## Crystals of three elements with a specified effective hole mass

Which of the 8 crystals of three elements has an effective hole mass of 0.623 mₑ, to within 0.100 mₑ? Calculations with r2SCAN+D3(BJ) in VASP answer this, taking one candidate at a time. All calculations use structures previously relaxed with PBE. Values of band gap for the candidates, from earlier calculations:

| candidate | structure | band gap (eV) |
|---|---|---|
| RbAu3O2 | P-3m1 | 2.10 |
| Ga5As4P | R3m | 0.81 |
| Al2TeC | R3m | 0.37 |
| MgSiO3 | C2/m | 5.20 |
| Li4AgCl5 | R-3m | 3.75 |
| AlBiSe3 | R3c | 1.24 |
| RbLi3O2 | P-3m1 | 2.30 |
| Zn6HgTe7 | R3m | 0.82 |

Rule from earlier results, limited to crystals of three elements: a larger band gap mostly goes with a larger effective hole mass. This rule guides the choice.

1. Calculation begins with AlBiSe3, which gives 0.497 mₑ.
2. The result falls short of the target. The next candidate has a larger band gap: RbAu3O2 (2.10 eV), giving 0.655 mₑ.

This is the crystal sought. The search is complete after two runs.